We look for the pressure at which Fe2Co2N (P4/mmm) has a maximum atomic spin moment of 2.298 μB. A result within 0.005 μB of this counts as a match. All runs use vdW-DF-C09 in SIESTA 5.4.2. The atomic positions and cell shapes come from an earlier relaxation with PBE. Before we look for an answer, keep in mind that calculations can only be run at a fixed set of settings, namely 0, 2.5, 5, 7.5 and 10 GPa.

The search starts at 0 GPa, where the result is 2.311 μB.

A value that is too high at an extreme setting narrows the search a good deal: only the settings on one side are left. Following this, we move on to 2.5 GPa. The calculation gives 2.284 μB.

The search stops here with no match. A straight line between the results for 0 GPa and 2.5 GPa reaches 2.298 μB at about 1.2 GPa, but those two neighbouring settings are the nearest we can use, and neither result is within the tolerance. The closer one is 0 GPa, at 2.311 μB.